At which share of Ag replaced by Cu does the longitudinal speed of sound of Ag4SO (P-43m) reach 4.23 km/s, within 0.06 km/s? Calculations with PBE in the unnamed code answer this. Only the settings 0, 25, 75 and 100 % are available for a run, and the search stays within them.

We start at 75 % and obtain 3.36 km/s. The value is too low, but one run cannot tell us the direction. So we try 0 % and obtain 3.11 km/s. The last step goes the wrong way, so the next run lies on the other side, at 100 %. It gives 4.23 km/s. With this value inside the tolerance, no further run is needed.